# How to find the pressure that gives MgZn3O4 (Cm) a wanted mean nearest-neighbour distance

Our question is simple to state: what pressure brings the mean nearest-neighbour distance of MgZn3O4 (Cm) to 1.9566 Å, to within 0.0020 Å? Calculations with PBEsol in VASP will tell us. Runs are available at 0, 2.5, 5 and 7.5 GPa and at no other settings.

To begin, we try 0 GPa. The result is 1.9692 Å. The result is too high, and pressure usually brings the atoms closer together. Following that, we choose 5 GPa for the next run and obtain 1.9472 Å. The straight line through our last two points crosses the target near 2.9 GPa. Running at 2.5 GPa, the closest setting, gives 1.9578 Å. This lies within the tolerance, so we are done.